Task: find the biaxial strain in the (11-20) plane that brings the volume per atom of Nb4CN3 (P-3m1) to 10.63 Å³ (tolerance 0.02 Å³). Method: PET-MAD-S 1.6, program: UPET. Runs can be carried out at -2.4, -1.6, -0.8 and 0 % and at no other setting.

The search begins at 0 %, where the value is 10.86 Å³. The current result is too high. It is known that stretching a crystal usually gives it more volume. The search therefore moves to -0.8 %, which yields 10.74 Å³. Fitting a straight line to the last two runs gives roughly -1.53 %. The closest setting is -1.6 %, where the value is 10.62 Å³. This meets the target 10.63 Å³ within the tolerance. The search ends, having taken three runs.

The runs described above are listed below in the order in which they were made.

```
strain (%),volume per atom (Å³)
0,10.86
-0.8,10.74
-1.6,10.62
```